# Setting the density of SnPbTe2 (Pmma) by varying the biaxial strain in the (001) plane

This part of the report searches for the biaxial strain in the (001) plane that gives SnPbTe2 (Pmma) a density of 6.83 g/cm³, within 0.01 g/cm³, based on calculations with optB88-vdW in SIESTA 5.4.2. Only the settings -1, -0.5, 0, +0.5 and +1 % were available for the runs.

A first run was made at +0.5 % and gave 6.80 g/cm³. Physics gives a clear hint here: stretching a crystal usually lowers its density. With the value too low, the next setting to try was 0 %, and it produced 6.83 g/cm³. This is close enough to the target of 6.83 g/cm³, so the search ended after two runs.